Calculations with PBEsol in VASP are used to find which of 16 crystals of space group I-42m reaches a band gap of 4.2 eV, within 0.2 eV. We go through the candidates one by one.

Before we begin, it helps to see what is known. Earlier calculations give the following volumes per atom for the candidates.

```
candidate   volume per atom (Å³)
Ga4As2PN                  18.663
Be2GaCuS4                 16.148
K2HgSnTe4                 33.129
Li3PO4                     9.625
MnAu2GeS4                 20.922
TiSn3O8                   10.999
MnTl2GeTe4                29.360
Al4Sb3As                  27.596
ZnAu2GeS4                 20.725
Hf3SnO8                   11.001
NbCu3S4                   18.176
ZrHf3O8                   10.867
Zr3HfO8                   11.021
Cr3P                      11.101
BeHg3O4                   13.965
Mg2AlCuSe4                23.651
```

Among crystals of space group I-42m, a larger volume per atom has mostly gone with a smaller band gap in earlier results. This helps us decide which candidate to try.

We begin with NbCu3S4. Its band gap comes out as 0.4 eV. That is too low, so next we pick a crystal with a smaller volume per atom: Li3PO4, at 9.625 Å³. It gives 5.9 eV. Drawing a straight line through the last two results, we expect the target near a volume per atom of 12.268 Å³. The closest remaining candidate is Cr3P at 11.101 Å³, and it gives 0.0 eV. From the last two points, a straight line gives a volume per atom of about 10.050 Å³ for the target. We pick ZrHf3O8, whose volume per atom of 10.867 Å³ is nearest, and obtain 4.4 eV. This is within the tolerance of the target, so this crystal is the one we were looking for.